We want to find the biaxial strain in the (001) plane at which CoNi4Si10 (I4/mmm) has a mean nearest-neighbour distance of 2.339 Å, give or take 0.001 Å. To find it, we run PBE in VASP 6.6.1. Runs exist for -2, -1, 0, +1 and +2 %. Those are the only settings we can pick from.

We start at 0 % and get 2.334 Å.
The value so far is too low. We know that stretching a crystal usually moves its atoms apart, so the next setting should lie on the side that corrects this. That points to +2 %, which gives 2.345 Å.
A straight line through the last two results hits the target at roughly +0.9 %. The nearest setting to that is +1 %, which gives 2.339 Å.
This is close enough to the target of 2.339 Å, and we can stop.